This section asks what biaxial strain in the (0001) plane brings the mean nearest-neighbour distance of WN (P6_3/mmc) to 2.147 Å. A tolerance of 0.002 Å applies, and the calculations use PBEsol in Quantum ESPRESSO 7.5. Calculations are available only at -3, -1.5, 0, +1.5 and +3 %.

The search begins at 0 %, which yields 2.160 Å. The value so far is too high. It is known that stretching a crystal usually moves its atoms apart. The next run therefore uses −3 %, which gives 2.142 Å. Drawing a straight line through the two latest points places the target near −2.2 %. The run is made at −1.5 %, the nearest available setting, and gives 2.150 Å. The neighbouring settings −3 % and −1.5 % bracket the target of 2.147 Å. Neither result lies within the tolerance. The closer of the two is −1.5 %, with 2.150 Å. A straight line between the two results reaches the target at about −2.1 %.

All runs discussed so far are collected in the following table, in the order of their execution.

| strain (%) | mean nearest-neighbour distance (Å) |
|---|---|
| 0 | 2.160 |
| −3 | 2.142 |
| −1.5 | 2.150 |